We have 12 crystals of space group Amm2 and want one with an effective hole mass of 0.698 mₑ, give or take 0.100 mₑ. The effective hole mass is obtained from PBE+D3(BJ) calculations in VASP, for one candidate after another. Earlier calculations give the following values of band gap for the candidates.

| candidate | band gap (eV) |
|---|---|
| Al4SbAs2P | 0.69 |
| ScB7N8 | 1.50 |
| Ir2Br5Cl | 1.16 |
| GePN3 | 0.76 |
| MgPbO2 | 0.71 |
| NaGa2AgBr8 | 2.72 |
| MgCd3Se2S2 | 1.19 |
| Al2B4PN5 | 0.98 |
| ZrHfSi2O8 | 2.74 |
| Al2B4P3N3 | 0.43 |
| Al2GaBN4 | 1.83 |
| ZnSn3O4 | 0.75 |

The choice is guided by what earlier results show for crystals of space group Amm2, namely that a larger band gap mostly comes with a larger effective hole mass.

Our first choice is Ir2Br5Cl. Its effective hole mass is 2.836 mₑ. Too high. The next candidate, Al2B4P3N3, has a smaller band gap (0.43 eV) and gives 0.552 mₑ. From a straight line through the last two results, the target should lie at a band gap of about 0.48 eV. Among the remaining crystals, Al4SbAs2P is closest with 0.69 eV. Its result is 0.240 mₑ. This is a step in the wrong direction: Al4SbAs2P departs from the target despite the rule of thumb. So the band gap does not decide everything, and we carry on. To bring the value up, we pick Al2B4PN5, whose band gap of 0.98 eV is larger. This yields 1.139 mₑ. A linear estimate based on the last two results suggests a band gap of about 0.84 eV. We therefore calculate GePN3, whose band gap of 0.76 eV is the nearest remaining, and find 0.851 mₑ. Fitting a straight line to the last two results gives a band gap of about 0.64 eV for the target. The best match left is MgPbO2, with 0.71 eV, and it gives 0.728 mₑ. Since the result lies within the tolerance, this is the crystal sought and no further candidates need checking.